We seek, among 8 films with (010) faces, a crystal whose ionisation energy equals 4.76 eV to within 0.05 eV. Each candidate is computed in turn with PBEsol+D3(BJ) in SIESTA. Before the present calculations, each structure was relaxed with PBE. As a starting point, the table below gives the band gap of each candidate from earlier calculations.

```
candidate        crystal structure    film  band gap (eV)
GaIn2SbAs2(010)               Imm2   6.5 Å           0.32
Al3GaAs3P(010)                  Cm   6.0 Å           0.32
MgBe3O4(010)                    Cm   4.3 Å           3.79
Mg2ZnO3(010)                  Immm   8.5 Å           2.55
SiGeO4(010)                   Cmmm  12.4 Å           1.94
Ga3Sb2As(010)                 Imm2   6.4 Å           0.21
GaIn3N4(010)                    Cm   3.5 Å           1.35
Zn3HgS4(010)                    Cm   3.9 Å           2.94
```

For films with (010) faces, earlier results show that a larger band gap mostly goes with a higher ionisation energy. This trend guides the choice of the next candidate. For MgBe3O4(010), the first candidate, the calculated ionisation energy is 5.85 eV. Since the value is too high, Mg2ZnO3(010) is tried next, having a smaller band gap of 2.55 eV. It yields 4.93 eV. Linear estimation from the latest pair suggests a band gap near 2.32 eV, so SiGeO4(010) (1.94 eV) is next, yielding 7.85 eV. This departure for SiGeO4(010) shows that band gap does not fully determine the outcome. We continue with the remaining candidates. A smaller band gap is needed, and Ga3Sb2As(010) (0.21 eV) is calculated next, returning 4.76 eV. This crystal is the one sought, and the search ends after four runs.